## Setting the strain along [0001] under uniaxial stress to reach a chosen phonon-limited electron mobility at 300 K in Al4C3 (R-3m)

This section looks at the phonon-limited electron mobility at 300 K of Al4C3 (R-3m). We look for the strain along [0001] under uniaxial stress where it equals 282.85 cm²/(V s), within 4.00 cm²/(V s). All runs use PBEsol in Quantum ESPRESSO. For the mobility, the bands were fitted to HSE06 in VASP, and the electron–phonon couplings come from a GGA in Quantum ESPRESSO. The runs are limited to 0, +0.8, +1.6 and +2.4 %.

The first run is at +2.4 %. It gives 322.19 cm²/(V s).

The search started at one end of the range, and the result was too high. That leaves only the settings on one side. I chose +0.8 % for the next run. The result was 281.35 cm²/(V s). So the target of 282.85 cm²/(V s) is met within the tolerance. It took two runs.